Task: among 11 crystals of space group Cm that contain sulfur, find one with a volume per atom of 25.363 Å³, within 0.300 Å³. Method: rev-vdW-DF2. Program: VASP 6.6.1. One candidate per run.

The table gives the known mean atomic mass of each candidate.

| candidate | mean atomic mass (u) |
|---|---|
| Sn8Se5S3 | 90.0 |
| WMoTe2S2 | 99.9 |
| Ti2W2Te7S | 115.7 |
| ReMoS4 | 68.4 |
| Mn2AsPS6 | 40.8 |
| Mo4Te7S | 109.1 |
| Al4Se3S | 47.1 |
| Bi6Te3Se2S4 | 128.2 |
| MoSnSe2S2 | 72.8 |
| TaWTe2S2 | 114.0 |
| GaSb3Te2SeS3 | 86.5 |

Earlier results for crystals of space group Cm that contain sulfur show a trend. Those with a higher mean atomic mass mostly have a larger volume per atom. This guides the choice of candidates.

The search starts with WMoTe2S2. Result: 22.190 Å³.

Too low. So the next candidate has a higher mean atomic mass. This is Ti2W2Te7S, at 115.7 u. Result: 25.317 Å³.

It meets the target of 25.363 Å³ within the tolerance. The search stops after two runs.